The aim was to find, among 13 crystals of four elements, a crystal with a band gap of 2.96 eV within 0.20 eV. Calculations used r2SCAN in GPAW, one candidate after another.

Below, the candidates are listed with their known mean atomic mass.

```
candidate           mean atomic mass (u)
Ba2CaMoO6 (Fm-3m)                   50.7
ZrPtSn2Te8 (C2/m)                  128.7
SrCaRu2O6 (I-42m)                   42.6
SrAl2B2O7 (R32)                     22.9
HfWSiC (R3m)                       100.6
KAsCO (R3m)                         35.5
Ga3In2SbAs4 (Cm)                    86.0
KScSiO4 (P6_3)                      25.2
SrCaSn2Se6 (Fm-3m)                  83.9
Ta2W2Si5Ge3 (Pm)                    90.7
CuGePF (P4/mmm)                     46.5
Y3Al2BN6 (P3m1)                     34.6
HfTiPb2O6 (I4mm)                    73.7
```

Earlier results for crystals of four elements show that those with a higher mean atomic mass mostly have a smaller band gap. We used this to guide the choice.

1. We began with SrCaRu2O6, which gives 0.00 eV.
2. To raise the result, we chose SrAl2B2O7, whose mean atomic mass is lower (22.9 u). This gives 5.28 eV.
3. A linear estimate places the target near a mean atomic mass of 31.6 u. The closest remaining candidate is Y3Al2BN6, with 34.6 u, which gives 2.04 eV.
4. The value is too low. The next candidate, KScSiO4, has a lower mean atomic mass of 25.2 u and gives 4.82 eV.

The search ended without a match. From the results so far and the search rule, the wanted crystal should have a mean atomic mass between 25.2 u and 34.6 u. None of the untried candidates lies in this range. The closest result was that of Y3Al2BN6, with 2.04 eV.